**Search among crystals that contain copper for a target degree of spin polarisation near the Fermi level**

The aim is to find, among 9 crystals that contain copper, one with a degree of spin polarisation near the Fermi level of 67.92 %, within 4.00 %. Candidates are calculated one after the other with LAK in VASP 6.6.1. The structures used here come from a prior relaxation with r2SCAN.

The following table gives the mean atomic mass of each candidate, known before the search.

```
candidate     structure  mean atomic mass (u)
Zn4CuO5           I-4m2                  40.5
Ti3Cu4           I4/mmm                  56.8
AlCoCu     half-Heusler                  49.8
LiCu2F6            P321                  27.6
SrMnCuAs2         I-4m2                  71.2
ZrCuF6            Fm-3m                  33.6
TiAlCu2          P4/mmm                  50.5
CuF              I4/mmm                  41.3
NiCu9             P-6m2                  63.1
```

The choice of the next candidate follows a trend from earlier results for crystals that contain copper: where the mean atomic mass is higher, the degree of spin polarisation near the Fermi level is mostly lower. First, Zn4CuO5 is calculated. Result: 99.87 %. Above target, so the next candidate is TiAlCu2, with a higher mean atomic mass of 50.5 u. It gives 8.10 %. A straight line through the last two results puts the target at a mean atomic mass of about 44.0 u. Of the remaining candidates, CuF comes nearest (41.3 u) and gives 66.13 %. This crystal is the one sought, and the search stops after three runs.